We seek the pressure at which Li3BiS3 (R3c) has a band gap of 1.73 eV, within 0.04 eV. The answer comes from PBE calculations in FLEUR. A separate relaxation with PBEsol gave the crystal structures used here. We can compute results at 0, 5, 10, 15 and 20 GPa, and at no other setting.

We start at 0 GPa. The result is 2.61 eV. The search started from an extreme setting. That run gave a value that was too high. All remaining settings therefore lie on one side. The next choice was 5 GPa, which gave 2.20 eV. The last two runs suggest, on a straight line, about 10.7 GPa. So the next run is at 10 GPa, the nearest setting. It gives 1.97 eV.

By a linear estimate from the last two runs, the target lies near 15.2 GPa. The closest setting is 15 GPa. Its result is 1.85 eV. Drawing a straight line through the last two results gives about 20.0 GPa. The run at 20 GPa, the nearest setting, yields 1.75 eV. This meets the target of 1.73 eV within the tolerance. The search ends after five runs.